At which strain along [1-100] under uniaxial stress does the transverse strain of AlW6SiC4 (P-6m2) come to -0.290 %, within 0.070 %? I used MACE-MPA-0 calculations in MACE 0.3.16 to find out. Only the settings -2, -1, +1 and +2 % are open to calculation here.

The first run, at +2 %, gives -0.644 %. The current value is too low. From physics, a crystal that is stretched in one direction usually shrinks across it. The next setting is therefore +1 %, and there the value is -0.329 %. The result meets the target of -0.290 % within the tolerance, so the search ends after two runs.